Task: among 9 films with (110) faces that contain sulfur, find one with an electron affinity of 5.0 eV to within 0.1 eV. Candidates are calculated one after another with r2SCAN in VASP. Structures come from an earlier relaxation with PBEsol.

From earlier calculations we already know the band gap for every candidate. Here they are:

```json
[
  {"candidate": "AlAgS2(110)", "crystal structure": "I-42d", "film": "9.9 Å", "band gap (eV)": 2.5},
  {"candidate": "ZnS(110)", "crystal structure": "zinc blende", "film": "9.5 Å", "band gap (eV)": 3.0},
  {"candidate": "Sn7Se5S2(110)", "crystal structure": "C2/m", "film": "8.1 Å", "band gap (eV)": 0.8},
  {"candidate": "Zr3Sn3Te2S10(110)", "crystal structure": "–", "film": "8 Å, Te at the surface", "band gap (eV)": 0.5},
  {"candidate": "AgGaS2(110)", "crystal structure": "I-42d", "film": "10.0 Å", "band gap (eV)": 2.1},
  {"candidate": "Ti3Sn3Se2S10(110)", "crystal structure": "–", "film": "8 Å, Se at the surface", "band gap (eV)": 0.8},
  {"candidate": "CaS(110)", "crystal structure": "rock salt", "film": "10.0 Å", "band gap (eV)": 2.3},
  {"candidate": "KHS(110)", "crystal structure": "P2_1/m", "film": "9.5 Å", "band gap (eV)": 3.9},
  {"candidate": "SnSeS(110)", "crystal structure": "I4_1md", "film": "7.9 Å", "band gap (eV)": 1.0}
]
```

Earlier work on films with (110) faces that contain sulfur suggests a rule of thumb: where the band gap is larger, the electron affinity is mostly smaller. We follow it here.

First candidate: ZnS(110), with an electron affinity of 3.3 eV. Too low, so we chose AgGaS2(110), with a smaller band gap of 2.1 eV. It gives 4.1 eV. Drawing a straight line through the two latest points suggests a band gap near 1.1 eV. So next is SnSeS(110) (1.0 eV): 5.0 eV. That matches 5.0 eV within the tolerance, so this is our crystal.